Among 14 crystals of three elements, the search is for one with a Young's modulus of 186.74 GPa within 10.00 GPa, using MACE-MPA-0 calculations in MACE 0.3.16, one candidate at a time. For each candidate, the mean nearest-neighbour distance is already known from earlier calculations:

```
candidate	mean nearest-neighbour distance (Å)
RbGaTe2 (P6_3/mmc)	3.08
MgRuO3 (R3c)	2.00
FeCoB2 (Cc)	1.95
Al4NiHg (R-3m)	2.45
NbWGe4 (P4/mmm)	2.74
TaAlCu (Cmmm)	2.74
Co4NiSi10 (C2/m)	2.32
Y3Sb2P (Immm)	2.95
HfTaC2 (P-6m2)	2.17
VReB4 (P-6m2)	1.91
Ga3InAs4 (P-43m)	2.53
MgZn5Se6 (R3)	2.50
Nb2Cd3Sb4 (P-43m)	2.77
Cu6PtIr (P-6m2)	2.60
```

Among crystals of three elements, a larger mean nearest-neighbour distance has mostly gone with a lower Young's modulus in earlier results. The choice of candidates follows this trend.

The search opens with Nb2Cd3Sb4, which gives 43.14 GPa. With the result too low, Co4NiSi10 is chosen for its smaller mean nearest-neighbour distance of 2.32 Å. It yields 188.50 GPa. With this result, the crystal sought has been found.